Mean nearest-neighbour distance of RuSi (CsCl type) and the strain along [001] under uniaxial stress required for a given value

At what strain along [001] under uniaxial stress does the mean nearest-neighbour distance of RuSi (CsCl type) reach 2.5169 Å, within 0.0010 Å? Calculations with PBEsol in GPAW 26.7.0 are used to answer this. The settings open to calculation are restricted to -4.5, -3, -1.5 and 0 %.

At 0 %, the starting point, the result is 2.5241 Å. The value so far is too high. Since stretching a crystal usually moves its atoms apart, the next setting is -1.5 %, which gives 2.5172 Å. That result lies within the tolerance, and the search is complete.